Finding the strain along [001] under uniaxial stress that gives Si2GeO6 (C222) a chosen minimum direct gap

For Si2GeO6 (C222), we look for the strain along [001] under uniaxial stress that gives a minimum direct gap of 7.754 eV (within 0.006 eV). Calculations with GLLB-SC in GPAW 26.7.0 will tell us. A note on structures. These were relaxed with PBE before the calculations here. We can only run the calculation at a fixed set of settings. These are -0.8, 0, +0.8 and +1.6 %.

The first run is at −0.8 %. It gives 7.877 eV. The first run sat at the edge of the available settings. Its result was too high, so every remaining candidate lies on one side. We try +0.8 % and get 7.800 eV. A linear estimate from the last two runs puts the target near +1.76 %. We take the closest setting we have, +1.6 %. The result is 7.752 eV. This is within the tolerance, and the search ends. In total we made three runs.

The runs above are summarised below. Read the table from top to bottom to follow the order of work.

| strain (%) | minimum direct gap (eV) |
|---|---|
| −0.8 | 7.877 |
| 0.8 | 7.800 |
| 1.6 | 7.752 |